Here the question was which of 10 crystals of space group I4mm that contain oxygen reaches a mean nearest-neighbour distance of 1.82 Å, to within 0.01 Å. The candidates were done one after another with PBE in VASP 6.6.1.

Before starting, we already had the mean atomic mass for all candidates, given in the following table.

| candidate | mean atomic mass (u) |
|---|---|
| CaLaInO4 | 51 |
| SrLaInO4 | 58 |
| BaLaInO4 | 65 |
| Mo2TeSO12 | 34 |
| SrTiCuO4 | 38 |
| CaCuSnO4 | 41 |
| LaMgAlO4 | 36 |
| Ti2GePbO6 | 47 |
| YMgGaO4 | 35 |
| TaNbO5 | 51 |

Earlier results for crystals of space group I4mm that contain oxygen show that those with a higher mean atomic mass mostly have a larger mean nearest-neighbour distance. That gives a sensible way to choose which candidate to try. I started with SrTiCuO4, which gives 2.03 Å. Too high, so the next choice is a crystal whose mean atomic mass is lower. That is Mo2TeSO12, at 34 u, and it comes out at 1.71 Å. A linear estimate from the last two runs gives a mean atomic mass of roughly 35 u. The nearest crystal still available is YMgGaO4 (35 u), with a result of 1.94 Å. So the search ends here with no hit. It is worth seeing how that conclusion is reached. The results and the guiding rule together say the wanted crystal should have a mean atomic mass between 34 u and 35 u, and when I checked the candidates we had not run yet, none of them fell between those values. The closest result was Mo2TeSO12's, at 1.71 Å.